For PdSeS (Pca2_1), we look for the biaxial strain in the (001) plane that brings the in-plane stress to 1.17 GPa, allowing a tolerance of 0.20 GPa. Each run is a calculation with rev-vdW-DF2 in VASP 6.6.1. The calculations are limited to a fixed set of settings, namely -2, -1, +1 and +2 %, and no values in between are available.

Starting at -2 %, we find -2.56 GPa. The value so far is too low. Since more stretching needs more tensile stress, the next setting should lie on the side this indicates, and so we take -1 %, which gives -1.19 GPa. From a linear estimate based on the last two runs, the target should lie near +0.7 %. The run at +1 %, as close as the settings allow, gives 1.23 GPa. This result is within the tolerance, so the search is finished.

It helps to have the runs side by side, so here they are in the order in which they were performed.

```
strain (%)  in-plane stress (GPa)
-2                          -2.56
-1                          -1.19
1                            1.23
```